Aim: find the share of Ge replaced by Sn at which ZnGeO3 (Ibam) has a band gap of 1.68 eV (tolerance 0.04 eV). Method: PBE, run in GPAW. The available settings are 0, 25, 50, 75 and 100 %. No runs are possible between or beyond them.

First run at 25 %: 2.01 eV. Result above target, direction not yet known. A further run at 75 % gives 1.56 eV. From a linear estimate the target lies at about 62 %. The run at 50 %, as near as is available, gives 1.77 eV. Between 50 % and 75 % there is no further setting, and the target of 1.68 eV sits between them. Neither result is within tolerance. Nearest: 50 %, giving 1.77 eV. Interpolating linearly gives about 61 %.

The table below gives every run, in the order carried out.

| share replaced (%) | band gap (eV) |
|---|---|
| 25 | 2.01 |
| 75 | 1.56 |
| 50 | 1.77 |